## Which of the crystals that contain indium has the wanted effective hole mass

We look for a crystal with an effective hole mass of 1.67 mₑ, allowing 0.06 mₑ, among 14 crystals that contain indium. One candidate at a time is calculated with r2SCAN in GPAW. The crystal structures were relaxed beforehand with PBEsol, a different method from the one used for the values here.

The table below lists the band gap of each candidate, taken from earlier calculations.

```
candidate	band gap (eV)
ScInN2 (I-42d)	2.269
Ga2InP3 (Cm)	1.511
LuAl2InO6 (R3)	3.655
AlGa2In2BAs6 (Cm)	0.635
AlInP2 (R3m)	1.679
AlGa2InAs2P2 (Pm)	0.882
AlIn2B3As6 (Cm)	0.305
Al2GaIn2As3P2 (Pm)	1.290
AlInAsP (I2_12_12_1)	1.742
AlGaIn2B2As6 (Cm)	0.446
AlGaIn6P8 (Pm)	1.219
Ga3In3As2P4 (Cm)	0.802
GaIn3P4 (R3m)	0.936
Ga2InAsP2 (P3m1)	1.186
```

Within crystals that contain indium, the effective hole mass has mostly been larger where the band gap is larger, according to earlier results. This rule, limited to crystals that contain indium, steers the choice of candidates.

We begin with Al2GaIn2As3P2. Its effective hole mass comes out as 0.23 mₑ.

The value is too low. A larger band gap should help, so LuAl2InO6 (3.655 eV) is next. Its result is 2.30 mₑ.

The value is too high. A smaller band gap should help, so ScInN2 (2.269 eV) is next. Its result is 1.66 mₑ.

This crystal meets the target of 1.67 mₑ, and the search stops after three runs.